## RuTe2 (Pnnm): finding the strain along [100] under uniaxial stress that gives the wanted mean nearest-neighbour distance

This entry records a search over strain along [100] under uniaxial stress for RuTe2 (Pnnm). The target is a mean nearest-neighbour distance of 2.677 Å, within 0.001 Å, and each run is a PBE calculation in CP2K. The available runs cover 0, +1.2, +2.4 and +3.6 % and nothing in between.

At 0 % the result is 2.673 Å. At this point the value was too low, and it is known that stretching a crystal usually moves its atoms apart. Following that, I tried +2.4 %, which gave 2.681 Å. By a linear estimate from the last two runs, the target lies near +1.2 %. I run the closest available setting, +1.2 %, and get 2.677 Å. This lies close enough to the target of 2.677 Å, and I stopped after three runs.